Calculations with PBE in VASP serve to establish the share of Zr replaced by Ti at which ZrO2 (P4_2/nmc) attains a lattice parameter a of 3.5293 Å, within 0.0100 Å. The available runs are restricted to the settings 0, 25, 50, 75 and 100 %.

The initial run is made at 25 % and gives 3.5875 Å.

The value is too high, but one run alone does not indicate the direction of change, so a second run follows at 0 %, giving 3.6227 Å.

A straight line through the last two runs reaches the target at about 66 %. The nearest available setting is 75 %, which gives 3.4560 Å.

Drawing a straight line through the two most recent results gives about 42 % for the target. The run at 50 %, the nearest available setting, gives 3.5325 Å.

The result agrees with the target of 3.5293 Å within the tolerance, so no further run is needed.